In this example we want to find the pressure at which the minimum direct gap of HgO (C2/c) comes to 1.054 eV, within 0.010 eV. We answer this with calculations using LDA in FLEUR. For these calculations we started from crystal structures that had been relaxed with HSE06+D3. Only 0, 1.5, 3, 4.5 and 6 GPa are available as settings for the runs, and any answer must be chosen from among them.

Our first calculation, at 0 GPa, yields 1.320 eV. Since the first run sat at the edge of the available settings and its value was too high, all remaining candidates lie on one side. Of these, 3 GPa comes next, and it gives 1.177 eV. A straight line through the last two runs reaches the target at about 5.6 GPa. The nearest setting available is 6 GPa, and it gives 1.058 eV. That result is close enough to the target, 1.054 eV, and the search ends after three runs.